I search for the thickness of a film with (001) faces that gives Fe (bcc) a net spin moment per atom of 2.772 μB (tolerance 0.010 μB), calculating with r2SCAN in VASP. I did not relax the structures with the method used for these numbers. They were relaxed with PBE first. Runs are possible at 5.7, 8.5, 11.3 and 14.2 Å only, so I have to work with those points.

Starting point: 14.2 Å, giving 2.713 μB. Result of the first run too low, and that run used the extreme setting at its end of the range. So I can only move one way. 11.3 Å gives 2.768 μB. This is close enough to 2.772 μB, and the search ends.